Here is the search for a band gap of 3.2 eV, within 0.2 eV, among 9 crystals of space group I-4 that contain oxygen. The band gap was calculated for one candidate at a time, with PBE in Quantum ESPRESSO. The mean atomic mass of each candidate, which was already available, is shown in the table that follows.

| candidate | mean atomic mass (u) |
|---|---|
| BaRuSnPbO6 | 66.0 |
| LuTaSi2O8 | 45.0 |
| SiO2 | 20.0 |
| LiSiBO4 | 15.7 |
| ZrHfSi2O8 | 37.8 |
| VBi2PO8 | 52.3 |
| CrAgMoBiO8 | 49.4 |
| ZrHfSiGeO8 | 41.5 |
| ScTi2TaO8 | 37.5 |

For crystals of space group I-4 that contain oxygen, previous results suggest that where the mean atomic mass is higher, the band gap is mostly smaller. I let that guide the search.

First up was ZrHfSi2O8, at 4.3 eV. Too high, so I moved to a crystal with a higher mean atomic mass, namely CrAgMoBiO8 (49.4 u), which gave 1.4 eV. Going by a straight line through the last two results, the target should lie at a mean atomic mass near 42.2 u. I chose ZrHfSiGeO8 (41.5 u), the closest of those not yet tried, and got 4.1 eV. A straight line through the last two results puts the target at a mean atomic mass of about 44.1 u. Of those left, LuTaSi2O8 comes nearest with 45.0 u, and it gave 3.5 eV. I've come to the end of the search without finding a match. Going by the results so far and the rule we've been searching by, the crystal we want should have a mean atomic mass between 45.0 u and 49.4 u, but none of the candidates I haven't yet tried falls in that range. Over four runs in all, the nearest I got was LuTaSi2O8, at 3.5 eV.